**Worked exercise: finding the biaxial strain in the (010) plane that gives TiSi2 (Fddd) a chosen density**

Exercise: find the biaxial strain in the (010) plane for which the density of TiSi2 (Fddd) equals 4.216 g/cm³ to within 0.009 g/cm³. We use PBEsol, as implemented in CP2K 2026.2. The allowed settings are -2.4, -1.6, -0.8 and 0 %, and no others.

The first run is at -2.4 %. It gives 4.338 g/cm³. We have a value that is too high. It is known that stretching a crystal usually lowers its density. That points the search toward -0.8 %. With -0.8 % we obtain 4.213 g/cm³. The tolerance is met. The search took two runs. The exact target of 4.216 g/cm³ would correspond, by interpolation, to about -0.838 %.